Among 13 crystals that contain tin, a crystal with a density of 4.31 g/cm³, within 0.20 g/cm³, was sought. Candidates were calculated one after another using PBEsol in VASP.

For each candidate, the mean atomic mass was known beforehand:

| candidate | structure | mean atomic mass (u) |
|---|---|---|
| CdSn3O4 | P3m1 | 67 |
| SiGeSn4N8 | Pm | 49 |
| Si2Ge3SnPbC | Pmm2 | 76 |
| NaSiSn | P4/nmm | 57 |
| RbLaSn2S6 | P4/mmm | 65 |
| Nb6GaSn | Pm-3 | 93 |
| CdNiSn8 | C222 | 112 |
| Cu3Au2PdSn6 | R3 | 117 |
| Ni4AgPdSn2 | R3m | 86 |
| Yb3SnO | Pm-3m | 131 |
| Sn2TeS | P4/mmm | 99 |
| PbSnS2 | C2/m | 98 |
| SrLiSn | P6_3/mmc | 71 |

For crystals that contain tin, earlier results indicated that density mostly rose with mean atomic mass, with a higher mean atomic mass giving a higher density. Candidates were chosen accordingly.

1. Starting with Ni4AgPdSn2, the result was 10.13 g/cm³.
2. To bring the value down toward the target, NaSiSn was taken next for its lower mean atomic mass of 57 u. The result was 3.61 g/cm³.
3. A straight line through the last two results put the target at a mean atomic mass of about 60 u. Of the remaining candidates, RbLaSn2S6 came nearest, with 65 u, and it gave 4.42 g/cm³.

This crystal was within the tolerance of the target, and the search ended after three runs.